To find a crystal among 12 films with (010) faces with an electron affinity of 1.2 eV to within 0.2 eV, sequential r2SCAN calculations were carried out in the unnamed code.

Values of the band gap from earlier calculations were available for all candidates and are given below.

```
candidate       crystal structure                    film  band gap (eV)
AlGa2P3(010)                    –  12 Å, P at the surface          1.512
Ag2O3(010)                   Fdd2                  12.9 Å          0.373
AlGaIn2P4(010)                 Cm                   6.1 Å          0.896
SrS3(010)                    Aea2                  16.1 Å          1.494
NaCdSb(010)                  Pnma                   4.7 Å          0.899
Y2Hf2O7(010)                 C2/m                  14.1 Å          4.106
TaGaO4(010)                  P2/c                  11.2 Å          3.712
KClO3(010)                 P2_1/m                   8.4 Å          5.648
InBiS2(010)                P2_1/m                  11.1 Å          0.675
AlGaInP3(010)                Imm2                   5.9 Å          0.710
Ti2GeSnO8(010)               Immm                   9.8 Å          1.496
ScAlIn2N4(010)                 Cm                   6.8 Å          1.683
```

Candidates were chosen according to earlier findings for films with (010) faces, in which a larger band gap mostly accompanied a smaller electron affinity.

First, 3.4 eV was obtained for ScAlIn2N4(010).

To lower the result, we selected Y2Hf2O7(010), whose band gap of 4.106 eV was larger, and obtained 1.7 eV.

This result was too high, so a crystal with a larger band gap was taken next: KClO3(010), with 5.648 eV, gave 1.2 eV.

This value fell within the tolerance, so the crystal was accepted and the search was concluded.